We want to find the biaxial strain in the (001) plane at which ThO2 (fluorite) has a density of 10.131 g/cm³, to within 0.030 g/cm³, using r2SCAN calculations in the unnamed code. Calculations are available only at the following settings: -2, -1, 0, +1 and +2 %.

The first run, at 0 %, gives 9.977 g/cm³. The value so far is too low. Since stretching a crystal usually lowers its density, the next setting to try is -2 %, which gives 10.256 g/cm³. From a linear estimate based on the last two runs, the target should be reached near -1.1 %. The closest setting we can use is -1 %, and it yields 10.116 g/cm³. This is close enough to 10.131 g/cm³ to end the search, which took three runs in total.